The aim of this part of the work was to locate the biaxial strain in the (0001) plane for which the strain normal to the plane of NiCu (R-3m) equals 1.36 % within a tolerance of 0.10 %. The calculations were carried out with PBEsol in VASP 6.6.1. Since runs are possible only at -2, -1, +1 and +2 %, the answer is restricted to these values.

The first calculation, at −1 %, gives 0.65 %.
It is known that a crystal that is stretched in a plane usually gets thinner across it. As the current result was too low, this pointed to −2 % as the next setting, and the run there gave 1.30 %.
This is close enough to the target of 1.36 % to fall within the tolerance, which ended the search.